**Which of the sheets that contain selenium has the wanted band gap**

Problem: which of 10 sheets that contain selenium has a band gap of 1.486 eV, within 0.070 eV? The band gap is calculated with r2SCAN+D3(BJ) in GPAW, one candidate at a time.

From earlier calculations, the candidates have the mean nearest-neighbour distances shown in the table.

| candidate | form | mean nearest-neighbour distance (Å) |
|---|---|---|
| HgSnSe2 | 3 layers | 2.6753 |
| WMoTe2Se2 | 3 layers | 2.6103 |
| GeTeSe | 4 layers | 2.6469 |
| Al2SeS | parallel, Se over S | 2.3774 |
| WMoSe4 | 2 layers | 2.5252 |
| GaInSe2 | turned 180°, Se over a hollow | 2.5541 |
| In2SeS | parallel, S over Se | 2.5814 |
| Sb2Se3 | single layer | 2.8245 |
| TiSe2 | parallel, Se over a deeper Se | 2.5472 |
| PtSnSe2S2 | single layer | 2.4642 |

Among sheets that contain selenium, a larger mean nearest-neighbour distance has mostly gone with a smaller band gap in earlier results, so the search uses this as a guide. First comes GeTeSe. Its band gap is 0.000 eV. Too low. Next is PtSnSe2S2, chosen for its smaller mean nearest-neighbour distance of 2.4642 Å, and it gives 1.457 eV. This is the crystal that was looked for, so the search ends here.